Searching over the pressure for a target volume per atom in HfPd5 (F-43m)

We look for the pressure that brings the volume per atom of HfPd5 (F-43m) to 16.24 Å³, with a tolerance of 0.04 Å³, using PBE calculations in VASP 6.6.1. The runs are restricted to 0, 2.5, 5 and 10 GPa, and no other settings can be used.

A first run at 0 GPa yields 16.46 Å³. The current value is too high, and pressure lowers the volume per atom. This points towards 5 GPa, where the result is 16.02 Å³. A straight line through the last two runs reaches the target at about 2.5 GPa. The nearest available setting is 2.5 GPa, which gives 16.23 Å³. As this falls within the tolerance, we stop the search, having made three runs in total.